We look for a crystal with a minimum optical phonon frequency of 84 cm⁻¹, give or take 2 cm⁻¹, among 10 crystals that contain arsenic. The calculations use PBEsol in the unnamed plane-wave code and are done for one candidate at a time.

We start from known values. The bulk modulus of each candidate has been calculated before, and the table shows the results.

| candidate | bulk modulus (GPa) |
|---|---|
| In2BiAs (I-42d) | 44.34 |
| Al2Ga4SbAs5 (Pm) | 64.92 |
| Sc2AsS (R-3m) | 98.80 |
| Li4AsH (I4_1/a) | 28.73 |
| MgBeSi2As4 (I-4) | 71.19 |
| Ga4SbAs2P (Cm) | 64.80 |
| AlGa2AsP2 (C222_1) | 80.21 |
| Ga3SbAsP (Cm) | 66.70 |
| Ga3In2As2P3 (R3m) | 69.12 |
| Al6Sb3AsP2 (Pmm2) | 65.67 |

For crystals that contain arsenic, earlier results suggest that the minimum optical phonon frequency tends to be higher when the bulk modulus is higher. We let this guide the search.

Our first choice is Li4AsH, which gives 70 cm⁻¹.

Since the value is too low, we look for a higher bulk modulus. In2BiAs, at 44.34 GPa, gives 29 cm⁻¹.

For In2BiAs the result moved the wrong way. The bulk modulus is a useful guide but not a complete one, so we continue. We are below the target, so we move to Ga3SbAsP, with a higher bulk modulus of 66.70 GPa. Its result is 61 cm⁻¹.

A straight line through the last two results puts the target at a bulk modulus of about 82.77 GPa. Of the remaining crystals, AlGa2AsP2 comes nearest (80.21 GPa), and it gives 85 cm⁻¹.

This crystal meets the requirement, and we stop here after four runs.